The question here is which of 11 crystals of space group Pm has a minimum direct gap of 0.54 eV, within 0.09 eV, where the minimum direct gap is calculated with LDA in VASP 6.6.1 one candidate at a time.

We start from the volume per atom of each candidate, which earlier calculations provide, as shown in the following table.

| candidate | volume per atom (Å³) |
|---|---|
| MgCd2HgTe4 | 33.08 |
| AlInAsP | 23.59 |
| Mg3Cd4HgTe8 | 32.96 |
| ScSb3Te5Se | 29.40 |
| Al7GaAs8 | 22.45 |
| AlGaSbP | 23.73 |
| BaCaSn2O6 | 13.36 |
| Zn3CdTe2Se2 | 25.57 |
| Ga3AlN4 | 10.88 |
| BaCaHf2O6 | 13.71 |
| Hf3GeSn4N8 | 15.48 |

Earlier results for crystals of space group Pm show that those with a larger volume per atom mostly have a smaller minimum direct gap, and this guides which candidate to try next.

For AlInAsP, the first candidate, the calculation yields 0.96 eV. Because the result is too high, we choose Zn3CdTe2Se2 next, whose volume per atom of 25.57 Å³ is larger. Its value is 0.59 eV. With this result the search is complete, as this crystal is the one we set out to find.